Which of 10 crystals of space group C2/m that contain boron has a formation energy of −0.355 eV/atom, within 0.020 eV/atom? To answer this, the formation energy is calculated for one candidate at a time with PBEsol in Quantum ESPRESSO. For all candidates, the mean atomic mass is known already, as listed here.

| candidate | mean atomic mass (u) |
|---|---|
| B2AsN | 27.6 |
| MnCrB8 | 19.3 |
| Sc5B2N7 | 24.6 |
| ReTcB4 | 54.4 |
| CrMoB8 | 23.4 |
| Mg2MnB6 | 18.7 |
| CoNiMo6B6 | 54.2 |
| Zr6B5C | 51.1 |
| CrFeB8 | 19.4 |
| CoNiB2 | 34.8 |

For crystals of space group C2/m that contain boron, earlier results indicate that the formation energy is mostly lower where the mean atomic mass is higher. This trend guides the choice. Calculation begins with ReTcB4, which gives −0.477 eV/atom. The value is below the target. Moving to a lower mean atomic mass, the search turns to CoNiMo6B6 (54.2 u), which gives −0.560 eV/atom. The result for CoNiMo6B6 moved away from the target, against the rule of thumb, so the mean atomic mass is not all that determines the outcome. The search continues. Since the result falls short of the target, the next candidate is Zr6B5C, with a lower mean atomic mass of 51.1 u. Its result is −0.502 eV/atom. This is too low, so a crystal with a lower mean atomic mass comes next: B2AsN, whose mean atomic mass is 27.6 u. It gives −0.125 eV/atom. Since the result exceeds the target, the next candidate is CoNiB2, with a higher mean atomic mass of 34.8 u. Its result is −0.358 eV/atom. That crystal meets the target of −0.355 eV/atom, and the search stops here.